Which of the films with (100) faces has the wanted ionisation energy?

The aim here is to find, among 11 films with (100) faces, one with an ionisation energy of 4.50 eV to within 0.10 eV. Each candidate is calculated in turn using PBE in SIESTA. The structures used here come from a prior relaxation with LDA. The table below summarizes what earlier calculations give for the band gap of each candidate.

```
candidate        crystal structure    film  band gap (eV)
K2NiAs2(100)                  Cmcm   6.4 Å            0.5
HfTiO4(100)                P-42_1m   4.7 Å            3.8
Mg3Zn2O5(100)                 C2/m  17.1 Å            0.2
SiPbO4(100)                 Pmn2_1   6.0 Å            0.4
LiAgS(100)                    Cmcm   6.8 Å            2.1
In5SbAs2P2(100)              I-4m2   8.6 Å            0.9
Sc2InN3(100)                  C2/m   9.5 Å            0.2
Ti2Ni2SiGe(100)             Pmn2_1   3.6 Å            0.2
SnPb4Se5(100)               I4/mmm   4.3 Å            1.4
ZrTiO4(100)                   P2_1  14.5 Å            2.5
B3SbAs2(100)                  Imm2   3.5 Å            1.1
```

Looking at earlier results for films with (100) faces, a larger band gap usually comes with a higher ionisation energy. The search makes use of this.

We begin with ZrTiO4(100), whose ionisation energy comes out as 7.00 eV. Since the result is above the target, the next candidate should have a smaller band gap. We pick In5SbAs2P2(100) (0.9 eV), which gives 4.59 eV. That settles it: this is the crystal the search set out to find.